# A crystal with the wanted density of states near the Fermi level among crystals that contain rhodium

To find a density of states near the Fermi level of 0.5 states/eV per atom within 0.1 states/eV per atom among 10 crystals that contain rhodium, we calculated the candidates one at a time with r2SCAN in Quantum ESPRESSO 7.5. For the structures, we relied on a prior relaxation with PBEsol.

The mean atomic mass is already known for every candidate and is listed below.

```
candidate,mean atomic mass (u)
CoRh (WC type),81
CuRh (CsCl type),83
PdRh3 (Cu3Au type),104
Fe2CoRh (P4/mmm),68
Cu3Rh (Cmme),73
Hf2VRh (P4/mmm),128
PdRh (P4/mmm),105
Co7Rh3 (P3m1),72
RhRu5 (P-6m2),101
Al3Rh (Cu3Au type),46
```

In earlier results for crystals that contain rhodium, the ones with a higher mean atomic mass have mostly had a higher density of states near the Fermi level too. We use this to pick the next candidate. Starting with PdRh, we get 1.7 states/eV per atom. Too high. We move to a lower mean atomic mass and try Al3Rh (46 u), which gives 0.3 states/eV per atom. Too low. We move to a higher mean atomic mass and try Co7Rh3 (72 u), which gives 0.8 states/eV per atom. That is too high, so next comes a crystal with a lower mean atomic mass: Fe2CoRh, at 68 u. It gives 0.5 states/eV per atom. That fits, so the search stops with this crystal.